Progress on matching a set maximum atomic spin moment among films with (010) faces

Which of 8 films with (010) faces has a maximum atomic spin moment of 1.028 μB, within 0.100 μB? To answer this, we calculated the maximum atomic spin moment of the candidates one at a time, with LDA in VASP 6.6.1. Previous calculations provide the density of states near the Fermi level for all candidates, which are summarised in the table that follows.

| candidate | crystal structure | film | DOS within 0.2 eV of the Fermi level (states/eV per atom) |
|---|---|---|---|
| FeCoNi(010) | Imm2 | 8.7 Å | 1.42 |
| FeNiB2(010) | Amm2 | 7.0 Å | 0.65 |
| Mn3SeS2(010) | Immm | 7.3 Å | 0.92 |
| Li3AlFeCoO6(010) | – | 8 Å, Fe at the surface | 0.40 |
| FeCo2Pt(010) | C2/m | 6.4 Å | 1.29 |
| Li3AlCoNiO6(010) | – | 8 Å, Ni at the surface | 0.33 |
| Li2CuO2(010) | Immm | 7.2 Å | 0.19 |
| MnNiP(010) | Pnma | 3.4 Å | 0.95 |

Since earlier work on films with (010) faces found that a higher density of states near the Fermi level usually accompanies a larger maximum atomic spin moment, the candidates were chosen with this in mind.

Our starting point was Li2CuO2(010), for which the calculation gave 0.504 μB. As that fell short of the target, Li3AlFeCoO6(010) followed, a crystal with a higher density of states near the Fermi level (0.40 states/eV per atom), and it gave 3.166 μB. From a linear estimate based on the last two results we expected the target near a density of states near the Fermi level of 0.23 states/eV per atom, so we took Li3AlCoNiO6(010), the closest remaining candidate at 0.33 states/eV per atom, and obtained 0.669 μB. Taken together, the results so far and the rule that guided the search place the wanted crystal at a density of states near the Fermi level between 0.33 states/eV per atom and 0.40 states/eV per atom, yet none of the untried candidates falls in that range, so the search ends here without a match. The closest result was that of Li3AlCoNiO6(010), at 0.669 μB.